Among 12 crystals that contain rubidium, a crystal with a minimum direct gap of 2.4 eV, within 0.3 eV, was sought. The minimum direct gap was calculated for one candidate at a time with G0W0@PBE in ABINIT. Prior to these calculations, the crystal structures were relaxed with PBEsol. Each candidate is listed below with its mean atomic mass, which was available before the search.

\begin{tabular}{lrr}
\hline
candidate & structure & mean atomic mass (u) \\
\hline
RbBr & zinc blende & 82.7 \\
Rb2Ca2SbAs & P4mm & 74.6 \\
RbBr & P6\_3/mmc & 82.7 \\
Rb2O & antifluorite & 62.3 \\
RbSr2AsBr2 & P-6m2 & 82.6 \\
RbAuSe & Cmcm & 120.5 \\
RbAgS & P4/nmm & 75.1 \\
Rb2S & antifluorite & 67.7 \\
RbNaS & P4/nmm & 46.8 \\
RbCl & CsCl type & 60.5 \\
RbPb2AsBr2 & P-6m2 & 122.4 \\
RbCl & rock salt & 60.5 \\
\hline
\end{tabular}

For crystals that contain rubidium, earlier results indicate that the minimum direct gap tends to be smaller when the mean atomic mass is higher. This was used to select the next candidate.

1. For RbSr2AsBr2, the first candidate, the calculated minimum direct gap is 1.2 eV.
2. The result is too low. The next candidate, Rb2Ca2SbAs, has a lower mean atomic mass (74.6 u) and gives 2.3 eV.

With 2.3 eV, Rb2Ca2SbAs satisfies the target of 2.4 eV. In total, two runs were made.